Which of 10 crystals that contain zinc has a refractive index of 1.4, within 0.1? To answer this, the refractive index is calculated for one candidate at a time with PBEsol in Quantum ESPRESSO.

The table below gives the minimum direct gap of each candidate, taken from earlier calculations.

\begin{tabular}{lr}
\hline
candidate & minimum direct gap (eV) \\
\hline
ZnS (zinc blende) & 2.09 \\
Mg3ZnO4 (Pmmm) & 3.46 \\
ZnF2 (P6\_222) & 4.20 \\
MgZn5Te6 (Pmm2) & 1.36 \\
MgZn2O3 (Imm2) & 1.43 \\
Zn2InPN4 (I-4) & 1.88 \\
Mg5ZnO6 (P31m) & 2.94 \\
ZnS (wurtzite) & 2.15 \\
ZnSiN2 (R-3m) & 2.79 \\
Mg2ZnO3 (Immm) & 3.56 \\
\hline
\end{tabular}

In earlier results for crystals that contain zinc, a lower refractive index was mostly found where the minimum direct gap was larger. This relation, limited to crystals that contain zinc, is used to select candidates.

The search starts with ZnS (wurtzite), which gives 2.5.

The value is too high. A crystal with a larger minimum direct gap is taken next, ZnF2 (4.20 eV), and gives 1.3.

This crystal matches the target within the tolerance and is the one sought.